Among 10 crystals that contain phosphorus, one with a band gap within 0.05 eV of 0.92 eV is sought. Calculations are performed with PBE in GPAW for a single candidate at a time. The calculations were performed on structures that had been relaxed with PBEsol beforehand. For all candidates, the mean atomic mass is available in advance, as shown below.

```json
[
  {"candidate": "TlCuSn2P4 (I-4)", "mean atomic mass (u)": 79},
  {"candidate": "AlB3As2P2 (Cm)", "mean atomic mass (u)": 34},
  {"candidate": "SrSnPCl (R3m)", "mean atomic mass (u)": 68},
  {"candidate": "AlIn2Sb2P (P3m1)", "mean atomic mass (u)": 89},
  {"candidate": "Li2FeP2Te6 (P312)", "mean atomic mass (u)": 82},
  {"candidate": "Ga6PN5 (Cm)", "mean atomic mass (u)": 43},
  {"candidate": "Ba3Pd6SbAs2P3 (Cm)", "mean atomic mass (u)": 94},
  {"candidate": "Al3Ga3InP7 (Cm)", "mean atomic mass (u)": 44},
  {"candidate": "K4HgAsP (R3m)", "mean atomic mass (u)": 66},
  {"candidate": "K4CdP2 (R-3m)", "mean atomic mass (u)": 47}
]
```

The choice of candidates is guided by earlier results for crystals that contain phosphorus, in which a higher mean atomic mass mostly accompanies a smaller band gap.

TlCuSn2P4 is calculated first. Its band gap is 0.00 eV.

The value is below the target. A lower mean atomic mass is therefore sought, and K4CdP2 (47 u) is calculated next, giving 0.94 eV.

This result matches the target within the tolerance, so the crystal is the one being looked for. The search required two runs.